The task is to identify which of 13 crystals of space group I-4 has a band gap within 0.100 eV of 1.332 eV, calculating the band gap with WC in Quantum ESPRESSO for one candidate at a time. Lattice parameters and atomic positions were fixed at the values from a PBEsol relaxation.

Already available is the mean atomic mass of every candidate, as shown below.

```
candidate   mean atomic mass (u)
ZrHfGe2O8                   45.2
In2HgS4                     79.8
HgAl2Se4                    81.5
SrCaAu4O8                   74.5
Ga2CdGeN4                   47.6
LiGeBSe4                    58.0
RbLaAu4O8                   81.4
ZrHfTi2O8                   41.1
ZrHfTiGeO8                  43.2
In2HgTe4                   134.4
ZrHf2TiO8                   52.0
ZrSnS4                      56.4
WMoPb2O8                    68.5
```

For crystals of space group I-4, earlier results indicate that the band gap is mostly smaller where the mean atomic mass is higher. The choice of candidates follows this trend.

For ZrHfGe2O8, the first candidate, the band gap comes out at 4.039 eV. That is too high, so a crystal with a higher mean atomic mass comes next: RbLaAu4O8, with a mean atomic mass of 81.4 u. It gives 1.498 eV. The last two results, on a straight line, place the target near a mean atomic mass of 83.8 u. We take HgAl2Se4, the closest of the rest at 81.5 u, and obtain 1.407 eV. This is the crystal the search was looking for.